For TiO2 (rutile), the strain along [001] under uniaxial stress is varied until the transverse strain is 0.499 % within 0.050 %. All runs use WC in SIESTA. Calculations can be run at -1.5, -0.75, +0.75 and +1.5 % only.

A first run at -0.75 % yields 0.260 %. The current value is too low. It is known that a crystal that is stretched in one direction usually shrinks across it. The next setting is therefore -1.5 %, giving 0.514 %. That is close enough to the target, so the search stops here. Between the runs, 0.499 % is reached at about -1.456 % by interpolation.